Among 11 crystals with the zinc-blende structure, we search for one with a minimum direct gap of 11.260 eV within 0.200 eV, calculating each candidate separately with PBE0@PBE in GPAW 26.7.0. Structural relaxation was not part of these runs: it had been done before with PBE. Already available for each candidate is its mean atomic mass, as listed here.

```json
[
  {"candidate": "BP", "mean atomic mass (u)": 20.9},
  {"candidate": "SiC", "mean atomic mass (u)": 20.0},
  {"candidate": "ZnS", "mean atomic mass (u)": 48.7},
  {"candidate": "BN", "mean atomic mass (u)": 12.4},
  {"candidate": "BeS", "mean atomic mass (u)": 20.5},
  {"candidate": "ZnO", "mean atomic mass (u)": 40.7},
  {"candidate": "AlP", "mean atomic mass (u)": 29.0},
  {"candidate": "ZnSe", "mean atomic mass (u)": 72.2},
  {"candidate": "CdS", "mean atomic mass (u)": 72.2},
  {"candidate": "MgTe", "mean atomic mass (u)": 76.0},
  {"candidate": "SiGe", "mean atomic mass (u)": 50.4}
]
```

Among crystals with the zinc-blende structure, earlier results show that the minimum direct gap is mostly smaller where the mean atomic mass is higher. This rule guides the search. We begin with BeS and obtain 7.531 eV. Too low, then. Next is BN, whose mean atomic mass of 12.4 u is lower, and it yields 11.277 eV. Since this crystal meets the target, the search is complete after two runs.